A set mean nearest-neighbour distance sought among crystals that contain aluminium

Task: find which of 15 crystals that contain aluminium had a mean nearest-neighbour distance of 1.587 Å, within 0.030 Å. The mean nearest-neighbour distance was calculated with SevenNet-0 in SevenNet 0.13.0, one candidate at a time.

The table gives the known mean atomic mass of every candidate.

| candidate | structure | mean atomic mass (u) |
|---|---|---|
| YAl4BN6 | P3m1 | 24 |
| Al3AsN2 | P3m1 | 31 |
| YScAl2In4N8 | Fmm2 | 47 |
| Al2GaP3O12 | C2 | 23 |
| LaLu5Al2O12 | Cm | 63 |
| AlGa3O6 | R3 | 33 |
| Cr4AlCuS8 | F-43m | 40 |
| AlPO4 | P2_1 | 20 |
| AlGaBAs3 | P3m1 | 55 |
| ScAl2InO6 | R3 | 31 |
| Zn2Al3InO8 | R-3m | 32 |
| AlInCu2Sn2O8 | C2/m | 45 |
| Al2Se3 | R3 | 58 |
| Al2Ga4AsN5 | P3m1 | 40 |
| Mn3Al3Co2 | P-6m2 | 45 |

The next candidate was chosen using earlier results for crystals that contain aluminium, in which a higher mean atomic mass mostly came with a larger mean nearest-neighbour distance.

Started with Mn3Al3Co2, which gave 2.393 Å. Since the value was too high, the next candidate needed a lower mean atomic mass. Al2GaP3O12, at 23 u, was run and gave 1.580 Å. Its result lay within the tolerance, so this was the crystal looked for. The search ended after two runs.